Here we search for the pressure that gives Bi2AsSeCl (I-4m2) a lattice parameter c of 13.07 Å, with a tolerance of 0.01 Å, by running LDA calculations in CP2K 2026.2. Runs are available at 0, 0.5, 1 and 2 GPa and at no other settings.

Our starting point is 0.5 GPa, which gives 13.14 Å. A value that is too high can be corrected with some basic physics: pressure usually shortens the lattice parameters. So we move to 2 GPa. This gives 13.08 Å. That is within the tolerance, and no further runs are needed.